Search over biaxial strain in the (0001) plane for a target mean nearest-neighbour distance of AlIn2Sb2As (P3m1)

For AlIn2Sb2As (P3m1), the biaxial strain in the (0001) plane is sought at which the mean nearest-neighbour distance equals 2.696 Å to within 0.002 Å. The runs were made in the unnamed plane-wave code with PBEsol. The runs are limited to -1.6, -0.8, 0, +0.8 and +1.6 %, and no other settings can be calculated.

A first run was made at 0 %, giving 2.679 Å. Because stretching a crystal usually moves its atoms apart, a value that is too low indicates on which side the next setting should lie. The run is therefore made with +1.6 %. It gives 2.697 Å. The tolerance is met, so the search is ended here.